Using SevenNet-l3i5 in SevenNet, we look for the strain along [100] under uniaxial stress at which SrZn2Ge2 (I4/mmm) has a transverse strain of 0.6 %, give or take 0.1 %. The workflow can run calculations only at -2, -1, +1 and +2 %.

The search begins with a run at −1 %, which gives 0.3 %.

So far the result is too low, and a crystal that is stretched in one direction usually shrinks across it. The search therefore moves to −2 %, on the side that corrects this, and obtains 0.6 %. This meets the target within the tolerance, and the search is complete after two runs.